Determination of the strain along [0001] under uniaxial stress at which YSc (WC type) attains a target Fermi velocity

For YSc (WC type), the strain along [0001] under uniaxial stress giving a Fermi velocity of 2.656 ×10⁵ m/s, with a tolerance of 0.009 ×10⁵ m/s, was searched for. The calculations were carried out at the WC level using PySCF. Prior to these calculations, the structures were relaxed with PBEsol. For this search, computations are limited to the settings -0.75, 0, +0.75 and +1.5 %.

The first run, at -0.75 %, gave 2.717 ×10⁵ m/s.

A value above the target was obtained in the first run, which used a setting at one end of the range. The search is therefore continued on the one remaining side, with 0 %. The result is 2.651 ×10⁵ m/s.

The tolerance is met, and the search is concluded with two runs in total.